We seek the pressure for which the density of Cu2HgSiSe4 (I-4) equals 6.406 g/cm³ within 0.020 g/cm³. The calculations are done with PBEsol using Quantum ESPRESSO 7.5. The set of possible settings was limited to 0, 1, 2 and 4 GPa.

A first calculation at 0 GPa returns 6.309 g/cm³.

The value obtained so far is too low. Since pressure raises the density, the search moves to 1 GPa. This run gives 6.396 g/cm³.

The result is within the tolerance. No further runs are needed.